At which biaxial strain in the (0001) plane does the density of Pb3SeS2 (P-3m1) equal 8.07 g/cm³, within 0.01 g/cm³? The question is answered by LDA calculations in VASP 6.6.1. Calculations can be carried out only at the following settings: -1.6, -0.8, 0, +0.8 and +1.6 %.

Starting at 0 %, the calculation gives 8.17 g/cm³. At this stage the result was too high. It is known that stretching a crystal usually lowers its density. Accordingly, the search moved to +1.6 %, where the calculated value was 8.07 g/cm³. This result lies within the tolerance, and the search ended.